Selecting from crystals that contain titanium by density of states near the Fermi level

Which of 12 crystals that contain titanium reaches a density of states near the Fermi level of 0.260 states/eV per atom, within 0.030 states/eV per atom? Each candidate is calculated in turn with r2SCAN-L in VASP. Structural relaxation had been carried out separately, with r2SCAN. The mean atomic mass of each candidate is already known and is listed below.

\begin{tabular}{lrr}
\hline
candidate & structure & mean atomic mass (u) \\
\hline
Ti4ZnPbN2 & P-6m2 & 61.51 \\
TiTaSi3Ge & C2 & 64.28 \\
HfTiNbN3 & P3m1 & 60.21 \\
TiTaGe & I4/mmm & 100.48 \\
HfTiC2 & R-3m & 62.59 \\
Ti2Ge & P-62m & 56.12 \\
Ti3Sn & P6\_3/mmc & 65.58 \\
HfTi5Sn4 & P4/m & 89.27 \\
HfTiSi3Ge & C2 & 63.87 \\
Ti3C2N & P-3m1 & 30.27 \\
ZrTiGe & I4/mmm & 70.57 \\
Ti4Sb2AsP & P2/m & 67.61 \\
\hline
\end{tabular}

The choice is guided by earlier results for crystals that contain titanium, in which the density of states near the Fermi level is mostly higher where the mean atomic mass is higher.

The first candidate is Ti4Sb2AsP, with a density of states near the Fermi level of 0.689 states/eV per atom.

Since the result is too high, Ti3C2N is taken next, with its lower mean atomic mass of 30.27 u. It gives 0.236 states/eV per atom.

This crystal matches the target, and the search ends here.